Biaxial strain in the (0001) plane needed for a chosen band gap in Li4PCl (R-3m)

Goal: find the biaxial strain in the (0001) plane that gives Li4PCl (R-3m) a band gap of 1.364 eV, to within 0.006 eV. Each run is an HSE06@PBE calculation in GPAW. All crystal structures had been relaxed with PBEsol before these calculations. Calculations exist for -4.5, -3, -1.5 and 0 % and for no other settings.

A first calculation at 0 % returns 1.476 eV. After a first run at the end of the range that came out too high, only one direction is left. -1.5 % gives 1.451 eV.

The change was in the right direction but too small. A run further on, at -3 %, gives 1.416 eV. From the last two runs, a straight line hits the target at roughly -5.2 %. At -4.5 %, the closest setting, the result is 1.364 eV. The result meets the tolerance. We stop here.